Finding the pressure that gives Sr2Zr2Se5O (Amm2) a chosen density

We want to find the pressure at which Sr2Zr2Se5O (Amm2) has a density of 5.24 g/cm³, give or take 0.03 g/cm³. To get there we run PBE calculations in GPAW. Keep in mind that runs are possible only at 0, 1.5, 3 and 4.5 GPa, and at no other setting.

First we try 0 GPa. The result is 4.67 g/cm³. The result is too low. It helps to recall that pressure raises the density. Following that, we try 1.5 GPa, which gives 4.91 g/cm³. A straight line through the last two runs reaches the target at about 3.6 GPa. The nearest setting we can use is 3 GPa, and it gives 5.10 g/cm³. The linear estimate from the last two runs is about 4.1 GPa. We take 4.5 GPa, the nearest setting we have, which gives 5.26 g/cm³. That is within the tolerance, and the search stops after four runs.